## Determination of the pressure that yields a target lattice parameter a in MgCd3Sn2O6 (P4mm)

At which pressure does the lattice parameter a of MgCd3Sn2O6 (P4mm) attain 4.0871 Å, within a tolerance of 0.0040 Å? This question is addressed by rVV10 calculations in the unnamed plane-wave code. The set of settings at which runs were possible comprises 0, 1.5, 3 and 6 GPa and no others.

An initial calculation at 0 GPa yields 4.1374 Å.

The current value is too high. As pressure usually shortens the lattice parameters, the appropriate next setting is 3 GPa, for which the calculation returned 4.0876 Å.

The value thus meets the target of 4.0871 Å within the stated tolerance, and the search ends here after two runs.